Which of 10 films with (001) faces has a density of states near the Fermi level of 0.8 states/eV per atom, to within 0.1 states/eV per atom? We calculate the density of states near the Fermi level with PBEsol in Quantum ESPRESSO, one candidate at a time.

From earlier calculations, the candidates have these values of mean nearest-neighbour distance:

| candidate | crystal structure | film | mean nearest-neighbour distance (Å) |
|---|---|---|---|
| NiSi(001) | Pnma | 11.1 Å | 2.260 |
| Nb2Mo3(001) | – | 8 Å, Nb at the surface | 2.692 |
| Fe2CoNi(001) | Cmcm | 8.1 Å | 2.375 |
| PtSn4(001) | Ccce | 12.8 Å | 2.696 |
| Mg2MnB6(001) | C2/m | 12.3 Å | 1.900 |
| Hf2TiC3(001) | Immm | 4.8 Å | 2.188 |
| FeCo5(001) | P2/m | 18.1 Å | 2.432 |
| Fe2SiGe(001) | P2_1 | 4.5 Å | 2.305 |
| Ti(001) | fcc | 12.3 Å | 2.793 |
| Ti2N(001) | I4_1/amd | 11.0 Å | 2.037 |

We choose with a rule drawn from earlier results for films with (001) faces: a larger mean nearest-neighbour distance mostly means a higher density of states near the Fermi level.

Our first choice is Nb2Mo3(001). Its density of states near the Fermi level is 1.1 states/eV per atom.

That is too high, so next we take a crystal with a smaller mean nearest-neighbour distance: FeCo5(001), whose mean nearest-neighbour distance is 2.432 Å. It gives 1.0 states/eV per atom.

A linear estimate based on the last two results suggests a mean nearest-neighbour distance of about 1.912 Å. We therefore calculate Mg2MnB6(001), whose mean nearest-neighbour distance of 1.900 Å is the nearest remaining, and find 0.3 states/eV per atom.

From a straight line through the last two results, the target should lie at a mean nearest-neighbour distance of about 2.280 Å. Among the remaining crystals, NiSi(001) is closest with 2.260 Å. Its result is 0.4 states/eV per atom.

Since this falls short, we choose a candidate with a larger mean nearest-neighbour distance, namely Fe2CoNi(001) (2.375 Å). Its result is 0.8 states/eV per atom.

That matches 0.8 states/eV per atom within the tolerance, so this crystal is the one sought, found after five runs.